A scan over the share of As replaced by P to reach a wanted volume per atom for PdAs2 (C2/c)

We want to find the share of As replaced by P that brings the volume per atom of PdAs2 (C2/c) to 18.08 Å³, give or take 0.10 Å³, using LDA in the unnamed plane-wave code. Runs can be done at 0, 25, 50, 75 and 100 %, but not at any setting in between or beyond.

A first calculation at 75 % yields 16.75 Å³. That is too low, and one run does not show which way to go, so a second run is made at 50 %. It gives 17.44 Å³. From a straight line through the two latest results, the target should be reached at about 27 %. Running at 25 %, the nearest option, gives 18.11 Å³. That meets the target of 18.08 Å³. The search is complete after three runs.